Among 11 crystals of three elements, one with a maximum zone-centre phonon frequency without LO shift of 123.4 cm⁻¹ (within 30.0 cm⁻¹) is sought. Candidates are calculated one after the other with PET-MAD-S 1.6 in UPET.

For each candidate, the mean atomic mass is already available:

| candidate | structure | mean atomic mass (u) |
|---|---|---|
| HfSnC2 | P-4m2 | 80.31 |
| Zn4TeS3 | P3m1 | 60.66 |
| Ba3PdO4 | I4/mmm | 72.80 |
| Ga2CS | R-3m | 45.88 |
| MgSiO3 | R-3c | 20.08 |
| MgPb3Se4 | R-3m | 120.22 |
| Sc2GeS | R-3m | 48.65 |
| AgAuSn | R3m | 141.18 |
| BaSiF6 | P2/m | 34.93 |
| CaW6O18 | P6/mmm | 57.24 |
| HfTa2C3 | P-3m1 | 96.07 |

Earlier results for crystals of three elements indicate that those with a higher mean atomic mass mostly have a lower maximum zone-centre phonon frequency without LO shift, and the choice was guided by this. The first candidate is BaSiF6, for which a maximum zone-centre phonon frequency without LO shift of 935.5 cm⁻¹ is obtained. This is too high, so a crystal with a higher mean atomic mass is taken next: MgPb3Se4, with a mean atomic mass of 120.22 u. It gives 242.3 cm⁻¹. The linear estimate based on the last two points gives a mean atomic mass of about 134.85 u. Among the candidates not yet calculated, AgAuSn is closest at 141.18 u. It gives 144.2 cm⁻¹. This crystal meets the tolerance and is the one that was looked for.